The task is to find, among 11 crystals that contain indium, a crystal whose elastic constant C11 lies within 8.0 GPa of 83.7 GPa. Candidates are calculated one after the other with PET-MAD-S 1.6 in UPET. Earlier calculations give the following volume per atom for each of the candidates.

```
candidate    structure  volume per atom (Å³)
In5AuS8          F-43m                22.799
Ga3In2SbAs4        R3m                26.256
In3Te4           Fd-3m                34.364
Ga2InSbN2         P3m1                17.217
AlGa4InAs6        P3m1                23.776
YInN2           P4/nmm                13.694
GaInSbAs           R3m                28.807
Sr2VInO6        P4/mmm                12.814
In5SbAs3P          R3m                29.067
GaIn2P3           P3m1                23.886
Al3In3PN5         P3m1                14.349
```

Since earlier results for crystals that contain indium show that those with a larger volume per atom mostly have a lower elastic constant C11, the volume per atom of each candidate offered a guide to where its elastic constant C11 would lie.

Starting with GaIn2P3, the calculation gives 120.8 GPa.

This is above the target, and Ga3In2SbAs4 is chosen next for its larger volume per atom of 26.256 Å³. It yields 96.1 GPa.

The last two results, joined by a straight line, point to a volume per atom of about 27.446 Å³. Running GaInSbAs (28.807 Å³), the nearest remaining, gives 94.1 GPa.

This is too high, so a crystal with a larger volume per atom is next: In5SbAs3P, whose volume per atom is 29.067 Å³. It gives 90.8 GPa.

This is the crystal sought, since its result meets the target of 83.7 GPa.